Matching a target density across crystals of space group R-3 that contain oxygen

For 10 crystals of space group R-3 that contain oxygen, WC calculations in SIESTA determine the density one crystal at a time until one matches 8.5 g/cm³ within 0.1 g/cm³.

Each candidate comes with a known mean atomic mass, listed below.

<table>
<tr><th>candidate</th><th>mean atomic mass (u)</th></tr>
<tr><td>HfZnO3</td><td>58.37</td></tr>
<tr><td>CdTiO3</td><td>41.65</td></tr>
<tr><td>La2MnCoO6</td><td>48.77</td></tr>
<tr><td>Ba2BiSbO6</td><td>70.14</td></tr>
<tr><td>BaTiB2O6</td><td>30.28</td></tr>
<tr><td>Li2TaNbO6</td><td>38.37</td></tr>
<tr><td>CaLa2MnO6</td><td>46.88</td></tr>
<tr><td>ScAlO3</td><td>23.99</td></tr>
<tr><td>Li2NbVO6</td><td>25.37</td></tr>
<tr><td>ScInO3</td><td>41.55</td></tr>
</table>

The search draws on a trend from earlier results: crystals of space group R-3 that contain oxygen with a higher mean atomic mass mostly have a higher density. BaTiB2O6 comes first and gives a density of 4.2 g/cm³. The result falls short of the target. We pick HfZnO3, with a higher mean atomic mass of 58.37 u, and obtain 8.5 g/cm³. This crystal meets the target, and the search ends.